What we set out to find was the pressure that brought the volume per atom of AlIn2N3 (P-3m1) to 10.95 Å³ within 0.02 Å³, using revPBE+D3(BJ) calculations in CP2K 2026.2. Only the settings 0, 2, 4 and 8 GPa are admissible for the calculations.

At 0 GPa, the starting point, the calculation gave 11.16 Å³.
At this point the value was too high. We knew that pressure lowers the volume per atom, so we moved to 4 GPa, which gave 10.95 Å³.
That was within the tolerance, so we stopped there.